The question is at which share of Hf replaced by Ti the density of ZrHf3S8 (P2/m) reaches 5.07 g/cm³, within 0.10 g/cm³. Calculations with PBE+D3(BJ) in GPAW provide the answer. Only the settings 0, 33.3, 66.7 and 100 % can be examined, as the runs are restricted to these values.

At 100 %, the initial run yields 3.60 g/cm³. With the first run placed at one end of the range of settings and its result too low, the remaining candidates all lay on one side, and the following run, at 33.3 %, gave 5.01 g/cm³. That result falls within the tolerance, which brought the search to an end.